We calculate the density of 14 crystals that contain sodium one after another, with PBEsol in VASP 6.6.1, until one lands within 0.30 g/cm³ of 3.95 g/cm³. The table gives the known mean atomic mass of each candidate.

| candidate | structure | mean atomic mass (u) |
|---|---|---|
| Na3SbAs2Br2 | Fmm2 | 62.55 |
| NaInBrCl | P4mm | 63.29 |
| NaBO2 | P2_1/c | 16.45 |
| Ba2NaReO6 | Fm-3m | 57.99 |
| Na2TiCl6 | Fm-3m | 34.06 |
| Na6SeS2 | I4/mmm | 31.23 |
| NaAuO2 | Cmcm | 62.99 |
| Na5InGe2 | P2_1/m | 46.88 |
| Na2WSnO6 | R-3 | 44.45 |
| Na2MnAgF6 | Fm-3m | 32.28 |
| Cs2NaVCl6 | Fm-3m | 55.25 |
| NaGaHg2Se3S | Cm | 95.36 |
| NaAu2N | P4/mmm | 107.73 |
| Na2LiLu3Rh3Sb3 | Imm2 | 104.32 |

Among crystals that contain sodium, earlier results show that a higher mean atomic mass mostly goes with a higher density. This guides the choice.

The first candidate is NaAu2N, with a density of 8.55 g/cm³.

The result exceeds the target. We move to a lower mean atomic mass and pick Cs2NaVCl6 (55.25 u), which gives 3.43 g/cm³.

By a straight line through the last two results, the target lies near a mean atomic mass of 60.58 u. Closest among those left is Na3SbAs2Br2 with 62.55 u, and it gives 4.05 g/cm³.

This crystal meets the target of 3.95 g/cm³. The search ends after three runs.